Which of 12 point defects in crystals that contain aluminium has a maximum gap near the Fermi level of 6.317 eV, within 0.100 eV? Maximum gap near the Fermi level is calculated one candidate at a time with r2SCAN+D3(BJ)-ATM in the unnamed code.

The table gives the distance to the site's neighbours of each candidate, taken from earlier calculations.

| candidate | crystal structure | defect | mean distance to neighbours (Å) |
|---|---|---|---|
| LaAlO3 | R-3c | W-doped, cell of 40 atoms | 2.048 |
| Al2Ga2As3P | P-4m2 | N-doped, cell of 32 atoms | 2.009 |
| AlAs | zinc blende | Bi-doped, cell of 54 atoms | 2.633 |
| ZnAl2O4 | spinel | Ag-doped, cell of 56 atoms | 2.088 |
| Mg2AlAgS4 | I-42m | Cu-doped, cell of 40 atoms | 2.310 |
| MgAl2O4 | Cmcm | As-doped, cell of 70 atoms | 2.255 |
| YAlO3 | Pnma | Ga-doped, cell of 40 atoms | 1.961 |
| YAl3In2N6 | P3m1 | O-doped, cell of 48 atoms | 2.269 |
| Al4SbAsP2 | R3m | Te-doped, cell of 32 atoms | 2.672 |
| AlAgS2 | P3m1 | Sc-doped, cell of 36 atoms | 2.550 |
| LiZrAlPd | F-43m | Na-doped, cell of 32 atoms | 2.797 |
| Al4Se3S | P3m1 | Ge-doped, cell of 32 atoms | 2.500 |

Earlier results for point defects in crystals that contain aluminium show that those with a larger distance to the site's neighbours mostly have a smaller maximum gap near the Fermi level. This guides the choice.

The first candidate, Ag-doped ZnAl2O4, gives 3.828 eV. The value lies below the target, and a candidate with a smaller distance to the site's neighbours is taken: Ga-doped YAlO3 (1.961 Å), which gives 6.318 eV. It is within tolerance, so this is the crystal sought.